### A target electron affinity sought within films with (001) faces

The aim is to identify, among 13 films with (001) faces, one whose electron affinity equals 3.540 eV within 0.200 eV. Each candidate is calculated separately in Quantum ESPRESSO using LDA.

For each candidate, the band gap is available from earlier work and appears in the table below.

\begin{tabular}{lrrr}
\hline
candidate & crystal structure & film & band gap (eV) \\
\hline
RbKF2(001) & – & 11 Å, K at the surface & 5.391 \\
AlGaInN3(001) & P2\_1 & 14.6 Å & 1.696 \\
Sc2AlN3(001) & Cmcm & 8.7 Å & 0.554 \\
MgO(001) & rock salt & 10.4 Å & 3.780 \\
Al2O3(001) & C2/m & 21.7 Å & 3.007 \\
SiGeO4(001) & P-42\_1m & 11.1 Å & 1.099 \\
MgSiO3(001) & Pnma & 7.1 Å & 3.466 \\
WPbO4(001) & I4\_1/a & 11.6 Å & 2.639 \\
FeS2(001) & – & 8 Å, S at the surface & 0.411 \\
PbS(001) & rock salt & 5.9 Å & 1.480 \\
MgTi2O5(001) & Cmcm & 14.8 Å & 2.282 \\
LaYO3(001) & C2/m & 22.9 Å & 3.597 \\
Ti3S2O4(001) & – & 9 Å, S at the surface & 0.471 \\
\hline
\end{tabular}

In earlier results for films with (001) faces, those with a larger band gap have, for the most part, a smaller electron affinity. The selection of candidates takes this into account.

The search begins with Al2O3(001), for which the calculated electron affinity is 3.880 eV.

With the value too high, MgSiO3(001) is chosen next for its larger band gap of 3.466 eV. The calculation returns 3.518 eV.

This crystal therefore meets the target of 3.540 eV within the tolerance and is the one sought.